Finding the strain along [11-20] under uniaxial stress that gives MgCd3Te4 (P3m1) a target band gap

Which strain along [11-20] under uniaxial stress gives MgCd3Te4 (P3m1) a band gap of 1.600 eV, within 0.006 eV? We address this with HSE06@PBE calculations in GPAW 26.7.0. Before computing these properties, we relaxed each structure with PBE. Calculations are available only at 0, +1, +2 and +3 %.

We begin with 0 %, which gives 1.621 eV.

A value that is too high results from the first, extreme setting. Only the settings on one side stay in play. +2 % follows and gives 1.557 eV.

We draw a straight line through the last two results. It reaches the target at about +0.7 %. At +1 %, the nearest option, we obtain 1.589 eV.

Settings 0 % and +1 % are adjacent, and their results enclose the target of 1.600 eV. Neither is within the tolerance. The search therefore ends without a match. The nearest result is 1.589 eV, obtained with +1 %. Interpolation suggests about +0.7 %.

All runs are listed below in the order in which they were made.

```
strain (%)	band gap (eV)
0	1.621
2	1.557
1	1.589
```